**Screening crystals of the WC type for a particular product of resistivity and mean free path**

The task is to find, among 11 crystals of the WC type, one whose product of resistivity and mean free path equals 7.73 ×10⁻¹⁶ Ω m² to within 0.50 ×10⁻¹⁶ Ω m². Candidates are calculated one after another with PBE, using VASP 6.6.1. The table below lists the candidates together with their Fermi velocity, as obtained in earlier calculations.

```
candidate  mean Fermi velocity (×10⁵ m/s)
NiCu                                 3.27
CuIr                                 2.97
WSi                                  4.87
LiPt                                 8.58
MoP                                  6.01
WGe                                  4.81
CoPd                                 3.23
CoRh                                 3.55
NbC                                  3.60
AlCo                                 4.46
MoC                                  5.51
```

In crystals of the WC type, as earlier calculations show, a higher Fermi velocity mostly coincides with a larger product of resistivity and mean free path. The search takes this tendency as its guide.

The first calculation, for CoRh, yields 5.94 ×10⁻¹⁶ Ω m².

Too low, then. Moving to a higher Fermi velocity leads to AlCo (4.46 ×10⁵ m/s), for which the calculation returns 7.92 ×10⁻¹⁶ Ω m².

The result identifies this crystal as the one sought, which concludes the search.